The task is to find the biaxial strain in its plane that gives ZrSnTe2S2 (single layer) a mean nearest-neighbour distance of 2.6912 Å. The result may differ from the target by 0.0008 Å. Each run uses PBE in VASP. The available settings are limited to -0.75, 0, +0.75 and +1.5 %.

A first calculation at 0 % yields 2.6817 Å. The last value was too low. It is known that stretching a crystal usually moves its atoms apart. We therefore try +1.5 %. With this setting the result is 2.6918 Å. The result lies within the tolerance. The search took two runs in total. Exactly 2.6912 Å would lie at about +1.411 %. This follows from interpolating between the runs.